Here we search for the biaxial strain in the (0001) plane at which the band gap of Cu3TeS3Cl (R3m) equals 0.668 eV to within 0.020 eV, using PBE+D3(BJ) in CP2K. We took structures that had already been relaxed with PBE. Calculations are only available at the following settings: -1.6, -0.8, 0, +0.8 and +1.6 %.

To begin with, we calculate at -1.6 % and get 0.809 eV. A first run at the outermost setting gave a value that was too high. The only way to go from there is toward the other end, so we tried -0.8 % next and got 0.758 eV.

A linear estimate based on the last two runs gives about +0.61 %. The closest available choice is +0.8 %, which yields 0.618 eV. From a straight line through the two latest points, the target should lie near +0.23 %. At 0 %, the nearest available setting, we get 0.696 eV. Neither 0 % nor +0.8 % gets within the tolerance of the target, although 0.668 eV sits between their results and the two settings are neighbours. The closer result belongs to 0 %, at 0.696 eV. Drawing a straight line between the two results, the target would be reached at about +0.29 %.